Finding a wanted maximum gap near the Fermi level among point defects in crystals that contain aluminium

The aim is to find, among 12 point defects in crystals that contain aluminium, a crystal whose maximum gap near the Fermi level is 3.00 eV within 0.08 eV. We use PBE in Quantum ESPRESSO 7.5 and calculate one candidate at a time. Earlier calculations give the change in volume per atom for every candidate, as listed here.

| candidate | crystal structure | defect | change in volume (%) |
|---|---|---|---|
| ScAl2N3 | P-3m1 | C-doped, cell of 36 atoms | 0.75 |
| AlInCdO4 | R3m | Ge-doped, cell of 28 atoms | 1.68 |
| Al2CdTe4 | I-4 | Au-doped, cell of 35 atoms | -0.76 |
| Al4GeO8 | C2/m | 25% Zn | 3.72 |
| ScAlN2 | C2/m | 11.1% Cd, +1% biaxial strain in the (11-20) plane | 1.65 |
| MgHfAl2O6 | Imm2 | Bi-doped, cell of 40 atoms | 2.98 |
| Al4GaInN6 | P3m1 | Mg-doped, cell of 48 atoms | 0.76 |
| YAlO3 | P3m1 | 8.33% N | 1.40 |
| Al3GaIn2N6 | P31m | Zn-doped, cell of 36 atoms | -1.61 |
| ScAlO3 | R3c | 25% Pb | 11.35 |
| CaAlF5 | C2/c | Ge-doped, cell of 28 atoms | 3.75 |
| ScAlGa2N4 | P3m1 | Sn-doped, cell of 32 atoms | 3.13 |

The choice is guided by a trend seen in earlier results for point defects in crystals that contain aluminium: a larger change in volume per atom mostly means a larger maximum gap near the Fermi level.

The first candidate is Zn-doped Al3GaIn2N6, and its maximum gap near the Fermi level comes out as 1.50 eV. We need a higher value, so we choose Ge-doped CaAlF5 with its larger change in volume per atom of 3.75 %. It gives 3.35 eV. Linear estimation from the last two results points to a change in volume per atom of about 2.74 %. Next is Bi-doped MgHfAl2O6, closest at 2.98 %, giving 2.87 eV. Since the value is too low, we move to Al4GeO8 with 25% Zn, which has a larger change in volume per atom (3.72 %). The result is 3.01 eV. This is the crystal we were after, which ends the search after four runs.